The task: find the pressure at which PbTe (rock salt) has a volume per atom of 31.6 Å³, within 0.1 Å³. We use LDA in GPAW for each run. Keep the available settings in mind. They are 0, 0.5, 1 and 1.5 GPa, and nothing in between.

Our first setting is 0 GPa. It gives 32.2 Å³. The last value was too high. Since pressure lowers the volume per atom, the right move is toward 0.5 GPa. The result there is 31.9 Å³. Draw a straight line through the last two results. It hits the target near 1.00 GPa. We run at 1 GPa, the closest setting we have, and get 31.6 Å³. Good, that is within the tolerance. No more runs are needed.